### Finding the biaxial strain in the (0001) plane that gives AlGaIn2O6 (R3) a chosen mean nearest-neighbour distance

In this search, the setting that changes is the biaxial strain in the (0001) plane, and the goal is a mean nearest-neighbour distance of 1.918 Å for AlGaIn2O6 (R3), within 0.002 Å. All runs use PBEsol in VASP 6.6.1. Only the following settings can be computed: -4.5, -3, -1.5 and 0 %.

Starting at 0 %, the calculation returns 1.958 Å. It is known that stretching a crystal usually moves its atoms apart. Because the result obtained so far is too high, the next run uses -3 %, and it yields 1.930 Å. A straight line through the last two runs reaches the target at about -4.3 %. The nearest available setting is -4.5 %, which gives 1.918 Å. The target of 1.918 Å has now been reached closely enough, and the search finishes after three runs.